### MgZnSeS (P3m1): the band gap as a function of the share of Zn replaced by Cd

The aim is to find the share of Zn replaced by Cd at which MgZnSeS (P3m1) has a band gap of 2.01 eV, to within 0.03 eV. Each run uses r2SCAN+D3(BJ)-ATM in the unnamed plane-wave code. Calculations are available only at 0, 33.3, 66.7 and 100 %.

The search begins at 66.7 %, which gives 2.22 eV. This is too high, and one run does not show which direction to take. A second run at 0 % gives 2.64 eV. The change was in the wrong direction. A run at 100 %, on the other side, gives 2.01 eV. This meets the tolerance. The search is complete.